Using mBJ in VASP, we search for the biaxial strain in the (001) plane at which MgSiP2 (I-42d) has a band gap of 2.30 eV, to within 0.02 eV. Structural relaxation had been carried out with PBE before the present calculations. Calculations are available only at -1.5, 0, +1.5 and +3 %.

The first run, at +3 %, gives 1.89 eV. At the extreme setting the first result was too low, which leaves settings on one side only. The next run, at +1.5 %, gave 2.02 eV.

A straight line through the two most recent points meets the target near -1.7 %. The run at -1.5 %, the nearest possible setting, yields 2.31 eV. This value falls within the tolerance, and no further runs are needed.